# Matching the minimum direct gap of H8C14N (C2/c) to a target by changing the pressure

This section finds the pressure that gives H8C14N (C2/c) a minimum direct gap of 1.378 eV. The tolerance is 0.005 eV. rVV10 calculations in VASP 6.6.1 are used. Runs are possible only at 0, 1.5, 3, 4.5 and 6 GPa.

We start at 0 GPa. The result is 1.506 eV. The search started at an end of the range. That result is too high. The remaining settings all lie on one side. We run 3 GPa next and obtain 1.424 eV. Drawing a straight line through the last two results gives about 4.7 GPa. At 4.5 GPa, the nearest setting, the result is 1.391 eV. The direction was right, the step too short. We continue to 6 GPa and get 1.366 eV. Between 4.5 GPa and 6 GPa there is no further setting to try. Their results enclose 1.378 eV, yet neither is within the tolerance. The closer one is 6 GPa, at 1.366 eV. A linear estimate places the target near 5.3 GPa.